Among 12 crystals that contain bromine, we look for one that reaches a formation energy of -1.02 eV/atom, within 0.05 eV/atom, calculating each candidate with r2SCAN+D3(BJ) in GPAW 26.7.0. The table below lists the mean atomic mass of each candidate, which is already known:

| candidate | structure | mean atomic mass (u) |
|---|---|---|
| BiBr3 | C2/m | 112.2 |
| Bi2IBr | C2/m | 156.2 |
| TiBrCl3 | P1 | 46.8 |
| NbSeSBr2 | C2/m | 72.7 |
| Mg2BrCl3 | P3m1 | 39.1 |
| Cs2SnI4BrCl | I4mm | 111.9 |
| Bi4I3Br | Cm | 162.1 |
| SrSnBr4 | P4/nmm | 87.7 |
| SnPbBr6 | P312 | 100.7 |
| Be2Br3Cl | Cm | 48.9 |
| BeBrCl | Ima2 | 41.5 |
| Rb2SeBr3Cl3 | R-3m | 66.2 |

The choice follows a trend from earlier results for crystals that contain bromine: those with a higher mean atomic mass mostly have a higher formation energy. We begin with Be2Br3Cl and obtain -1.40 eV/atom. A higher mean atomic mass should raise the value, so we try SrSnBr4 (87.7 u) and find -1.69 eV/atom. With SrSnBr4, the result departs from the target despite the rule of thumb, so the mean atomic mass alone does not settle it. Since the value is too low, we choose Bi2IBr, with a higher mean atomic mass of 156.2 u. The calculation gives -0.59 eV/atom. Since the value is too high, we choose BiBr3, with a lower mean atomic mass of 112.2 u. The calculation gives -1.04 eV/atom. So the search ends here, with the crystal it looks for.